## Search of crystals that contain oxygen for a target density

Among 11 crystals that contain oxygen, one with a density of 7.2 g/cm³, within 0.1 g/cm³, is sought. Calculations use PBEsol in VASP 6.6.1, one candidate per run. For guidance, the already known mean atomic mass of the candidates is tabulated below.

| candidate | mean atomic mass (u) |
|---|---|
| LaTaSe2O2 (R-3m) | 85 |
| ErTaO4 (I-4m2) | 69 |
| ScTi2BiO6 (R3) | 45 |
| KLaZrSnO6 (P-42_1m) | 48 |
| MgNb2O6 (P2_12_12) | 34 |
| Li6BiSbO8 (P2) | 31 |
| LaScAlBiO6 (P4_2/m) | 52 |
| ZrTiO4 (P4/mmm) | 34 |
| Cr2SnPbO8 (Immm) | 46 |
| Nb2SnO6 (P-3m1) | 45 |
| KYPb2O6 (I-42m) | 64 |

Within crystals that contain oxygen, earlier results link a higher mean atomic mass to a higher density in most cases. The selection relies on this.

Candidate 1: KYPb2O6. Result: 7.4 g/cm³. The result is above the target, so the next candidate has a lower mean atomic mass: LaScAlBiO6, at 52 u. It gives 7.3 g/cm³. This crystal meets the target of 7.2 g/cm³ within tolerance. The search ends after two runs.